Task: find the share of Mg replaced by Sb at which the lattice parameter b of MgSiN2 (Pna2_1) reaches 6.4975 Å, within 0.0100 Å. Calculations with HSE06 in the unnamed plane-wave code. Runs are available only at 0, 6.25, 12.5 and 25 %.

The first calculation, at 12.5 %, gives 6.5377 Å. Above target, direction unknown from one point. Second run at 6.25 % gives 6.4980 Å. This is within the tolerance around the target of 6.4975 Å, so the search ends here after two runs.